Target: a minimum direct gap of 1.90 eV for Ba2HfTiO6 (P4/mmm), within 0.01 eV, set by biaxial strain in the (001) plane. Runs use PBE in VASP. Settings other than 0, +1, +2 and +3 % are not available.

Starting at 0 % gives 1.96 eV.

With the first run at an extreme setting giving too high a value, the search can continue on one side only. It continues with +2 %, which gives 1.90 eV. The result is within the tolerance, so the search stops here, after two runs.